The goal here is to find, among 8 films with (010) faces that contain sulfur, a crystal with an electron affinity of 4.17 eV, within 0.05 eV. Each candidate is calculated separately with LDA in SIESTA. From earlier calculations, the candidates have the following values of band gap.

| candidate | crystal structure | film | band gap (eV) |
|---|---|---|---|
| PdS2(010) | Pbca | 5.6 Å | 0.6 |
| K2SCl2O5(010) | – | 11 Å, S at the surface | 3.3 |
| ZnCd2Te2S(010) | Imm2 | 4.3 Å | 1.5 |
| Pb2TeS(010) | – | 8 Å, S at the surface | 0.5 |
| SnS(010) | Pnma | 8.0 Å | 1.0 |
| Zn2SeS(010) | Pmc2_1 | 13.7 Å | 1.9 |
| Bi3SbTe4S2(010) | Cm | 4.2 Å | 1.1 |
| MgZn2S3(010) | Cc | 11.5 Å | 2.9 |

The choice of candidate is guided by earlier results for films with (010) faces that contain sulfur, in which a larger band gap mostly came with a smaller electron affinity.

The search starts with ZnCd2Te2S(010), which gives 3.67 eV. The value falls short of the target, so we go to a smaller band gap. For PdS2(010) (band gap 0.6 eV), the result is 5.17 eV. From a linear estimate, a band gap of about 1.2 eV should hit the target. Of the remaining crystals, Bi3SbTe4S2(010) is closest at 1.1 eV, and its result is 3.68 eV. The linear estimate from the last two results is a band gap of about 0.9 eV. The closest remaining candidate is SnS(010), with 1.0 eV, and it yields 4.20 eV. The search ends here, as this crystal matches what we were looking for.